We want to find the biaxial strain in the (100) plane at which TiNbSi2Ge2 (C2) has a strain normal to the plane of 0.31 %, to within 0.06 %. The calculations use PET-MAD-S 1.6 in UPET 0.3.1. Calculations can be done at -1.6, -0.8, +0.8 and +1.6 % and at no other settings.

At +0.8 %, the first result is −0.30 %. We are too low at the moment. Recall that a crystal that is stretched in a plane usually gets thinner across it. Following that, we try −1.6 % next, which gives 0.69 %. Going by a straight line through the two latest runs, the target sits at about −0.68 %. We run at −0.8 % and obtain 0.33 %. This is within the tolerance, and no further runs are needed.